The task is to locate the strain along [100] under uniaxial stress for which the mean nearest-neighbour distance of HfO2 (Pca2_1) equals 2.0591 Å, with a tolerance of 0.0004 Å. All runs use PBE in VASP. Calculations are available only at 0, +1, +2 and +3 %, so the question can be answered only for these settings.

Starting at +1 %, the calculation returns 2.0655 Å.

The value is too high. Since one run alone does not indicate the direction, a second calculation follows at 0 %, yielding 2.0675 Å.

The last step went the wrong way, so the next run is made on the other side, at +2 %. The result is 2.0627 Å.

Drawing a straight line through the two most recent results puts the target near +3.5 %. The closest setting that can be used, +3 %, yields 2.0590 Å.

The result is close enough to the target value of 2.0591 Å, so the search ends after four runs.